Target: a minimum direct gap of 1.365 eV within 0.300 eV. Candidates: 13 crystals of two elements. Calculations: GLLB-SC, GPAW 26.7.0, one at a time. Structural relaxation was done separately, with r2SCAN+D3(BJ).

Each candidate, with its mean atomic mass, which is already known:

| candidate | mean atomic mass (u) |
|---|---|
| SnBr4 (P2_1/c) | 87.67 |
| HgCl (I4/mmm) | 118.02 |
| TeI2 (rutile) | 127.13 |
| GaS (C2/m) | 50.89 |
| InS (R3m) | 73.44 |
| TeBr2 (rutile) | 95.80 |
| TeCl2 (rutile) | 66.17 |
| InTe (R3m) | 121.21 |
| MgCl2 (Pmma) | 31.74 |
| MgCl2 (R-3m) | 31.74 |
| WS2 (P6_3/mmc) | 82.65 |
| CuI (P4/nmm) | 95.22 |
| Sb2S3 (Pnma) | 67.94 |

In earlier results for crystals of two elements, the minimum direct gap is mostly smaller where the mean atomic mass is higher. This is used to select among the candidates. The first candidate is GaS. Its minimum direct gap: 3.127 eV. Since the last result is too high, the next candidate has a higher mean atomic mass: InS, at 73.44 u, giving 1.743 eV. A straight line through the last two results puts the target at a mean atomic mass of about 79.60 u. Nearest among those left: WS2 (82.65 u), which gives 2.161 eV. The result for WS2 moved away from the target, against the rule of thumb. So mean atomic mass is not all that counts. The search continues. Since the last result is too high, the next candidate has a higher mean atomic mass: TeBr2, at 95.80 u, giving 1.691 eV. The result exceeds the target. Next: HgCl, whose mean atomic mass is higher (118.02 u). Result: 4.196 eV. Against the rule of thumb, HgCl moved the result away from the target. Mean atomic mass alone does not decide, and the search goes on. Since the last result is too high, the next candidate has a higher mean atomic mass: TeI2, at 127.13 u, giving 1.575 eV. The result matches the target 1.365 eV, so this is the crystal looked for. The search stops after six runs.